Formation energy across crystals that contain barium: finding a crystal with a set value

Among 15 crystals that contain barium, we search for one with a formation energy of −0.74 eV/atom within 0.10 eV/atom, calculating each candidate separately with PBE+D3 in CP2K. The mean nearest-neighbour distance of each candidate is known from earlier calculations and is listed in the table below.

| candidate | structure | mean nearest-neighbour distance (Å) |
|---|---|---|
| Ba3Mg2CdB3O9F3 | R3 | 1.78 |
| BaGeSO2 | P4/mmm | 2.32 |
| BaSb2 | P6/mmm | 3.26 |
| BaSrLi2B6S12 | P1 | 1.98 |
| BaSrCd2 | Heusler | 3.59 |
| Ba2O3 | I4_1md | 2.21 |
| BaTl2 | P6/mmm | 3.34 |
| Ba2S3 | I4_1md | 2.72 |
| BaSe | rock salt | 3.33 |
| Cs2BaPbBr6 | P4/mmm | 3.26 |
| BaGeO3 | R32 | 2.11 |
| Ba3SrHg2Bi4 | Cm | 3.22 |
| Ba3CaMg2B3O9F3 | R3 | 1.78 |
| Ba2BiSbO6 | R-3 | 2.23 |
| Ba2Ga2HgO6 | R-3m | 2.03 |

Since earlier results for crystals that contain barium show that a larger mean nearest-neighbour distance mostly comes with a higher formation energy, the mean nearest-neighbour distance serves as a guide.

Starting with BaSrCd2, the calculation gives a formation energy of −0.31 eV/atom.

To bring the value down, BaSb2 is calculated (mean nearest-neighbour distance 3.26 Å, smaller): −0.67 eV/atom.

With this crystal the search ends after two runs.